## Volume per atom of GaInTeSe (P-6m2) as a function of strain along [11-20] under uniaxial stress

For GaInTeSe (P-6m2), the strain along [11-20] under uniaxial stress is varied until the volume per atom is within 0.03 Å³ of 31.06 Å³. The runs use PBE+D3 in CP2K 2026.2. No runs can be made at settings other than 0, +1.2, +2.4 and +3.6 %.

The initial run is at 0 %. It gives 30.86 Å³. The last result is too low. Given that stretching a crystal usually gives it more volume, the search moves to +1.2 %. This setting yields 31.05 Å³. This is within the tolerance, and the search ends here.